The biaxial strain in the (0001) plane giving Sb (R-3m) a maximum zone-centre phonon frequency without LO shift of 160.61 cm⁻¹ (within 0.40 cm⁻¹) is sought. Each run uses MACE-MPA-0 in MACE 0.3.16. Runs are available only at -1, 0, +1 and +2 %.

Start at 0 %. Result: 163.40 cm⁻¹.

Above target, direction unknown from one point. Second run at +1 % gives 160.77 cm⁻¹. That meets the tolerance. No further runs needed.